Which of 12 crystals that contain iodine has a band gap of 4.374 eV, to within 0.200 eV? We calculate the band gap with HSE03 in VASP 6.6.1, one candidate at a time. We did not relax the structures with the same method: that step had already been done with PBEsol.

We start from the mean atomic mass of the candidates, known in advance and given in the following table.

```
candidate     structure  mean atomic mass (u)
Cs2SnPbI5Br        Pmmm                 130.6
Cs2SnPbIBr5        Pmmm                 111.8
CsCu2I3            Cmcm                 106.8
Na2IBrO6           P2_1                  34.9
Cs2SnPbI4Br2       Pmmm                 125.9
Cs2YAgI6          Fm-3m                 122.4
In4PbI6            Pbam                 129.8
Na6ICl5            Cmmm                  36.8
Cu2AuI3            P3m1                 117.5
CsRbHfI6          F-43m                 128.7
AlI3O9             P6_3                  42.4
Tl3IBr2           P-6m2                 150.0
```

Among crystals that contain iodine, a higher mean atomic mass has mostly gone together with a smaller band gap in earlier results, and this guides our choice. The first candidate is Cs2YAgI6, and its band gap comes out as 3.475 eV. Too low, then, and so the next candidate should have a lower mean atomic mass. We take CsCu2I3 (106.8 u) and find 3.354 eV. The value for CsCu2I3 lies further from the target, which the rule of thumb did not predict. So the mean atomic mass is not all that matters, and we go on. Since we are below the target, we choose a crystal with a lower mean atomic mass. AlI3O9, at 42.4 u, gives 4.270 eV. That is close enough to the target of 4.374 eV, so this crystal is our answer.